We want to know at what thickness of a film with (010) faces the density of states near the Fermi level of Ta2NbCN2 (Amm2) comes to 0.501 states/eV per atom, give or take 0.040 states/eV per atom. To find out, we run BLYP in SIESTA 5.4.2. The geometries come from an earlier relaxation with LDA. The available settings are 4.6, 9.1, 13.7 and 18.2 Å. Nothing in between can be computed.

At 13.7 Å, our first calculation gives 0.396 states/eV per atom. Since the value is too low and one run gives no direction, we try 9.1 Å next, which gives 0.506 states/eV per atom. The result lies within the tolerance, which completes the search.